**Search among point defects in crystals that contain sulfur for a set change in volume per atom**

We search 12 point defects in crystals that contain sulfur for a change in volume per atom of 2.10 %, allowing 0.20 %. The change in volume per atom of each candidate is computed separately with r2SCAN in the unnamed code. The table lists the distance to the site's neighbours for each candidate, taken from earlier calculations.

| candidate | crystal structure | defect | mean distance to neighbours (Å) |
|---|---|---|---|
| AlCuS2 | I-42d | Pb-doped, cell of 32 atoms | 2.6495 |
| Ni3Pb2S2 | R-3m | Ga-doped, cell of 28 atoms | 2.3607 |
| KInP2S7 | C2 | Si-doped, cell of 33 atoms | 2.1290 |
| BaSn3S4 | Pm | Al-doped, cell of 32 atoms | 2.2930 |
| SnS | Pnma | Se-doped, cell of 32 atoms | 2.7549 |
| InAgS2 | I-42d | Zn-doped, cell of 32 atoms | 2.3346 |
| CdS | zinc blende | Te-doped, cell of 32 atoms | 2.7814 |
| Bi4SeS | P-3m1 | I-doped, cell of 36 atoms | 3.3397 |
| V5S4 | I4/m | P-doped, cell of 27 atoms | 2.4047 |
| KCu4S3 | P4/mmm | Ba-doped, cell of 32 atoms | 3.5748 |
| Cu3AsS4 | I-42m | Si-doped, cell of 32 atoms | 2.1549 |
| Cu2ZnSnS4 | I-4 | Y-doped, cell of 32 atoms | 2.5872 |

Earlier results for point defects in crystals that contain sulfur show that those with a larger distance to the site's neighbours mostly have a larger change in volume per atom. This guides the choice of candidates. The calculation for Se-doped SnS, the first candidate, yields a change in volume per atom of 0.68 %. The value is short of the target, so we pick Te-doped CdS, whose distance to the site's neighbours is larger at 2.7814 Å. The calculation gives 2.08 %. This is within the tolerance, so this crystal is the one sought.